## A target lattice parameter a among crystals of the Cu3Au type

Which of 10 crystals of the Cu3Au type has a lattice parameter a of 3.47 Å? A deviation of up to 0.05 Å is accepted. The lattice parameter a is computed with WC in GPAW, for one crystal after another.

The following table lists the mean atomic mass of the candidates, which is already known.

```
candidate  mean atomic mass (u)
YSn3                        111
AgAu3                       175
ZrZn3                        72
MnPt3                       160
YPb3                        178
CaBi3                       167
Fe3Ni                        57
Fe3Ge                        60
VZn3                         62
ZrHg3                       173
```

The choice of candidates is guided by earlier results for crystals of the Cu3Au type. In these, the lattice parameter a is mostly larger when the mean atomic mass is higher. The first candidate is YSn3. Its lattice parameter a comes out as 4.65 Å. The target is lower than this result. The next choice is Fe3Ni, whose mean atomic mass is lower, at 57 u. It gives 3.50 Å. The target of 3.47 Å is met by this crystal. The search stops after two runs.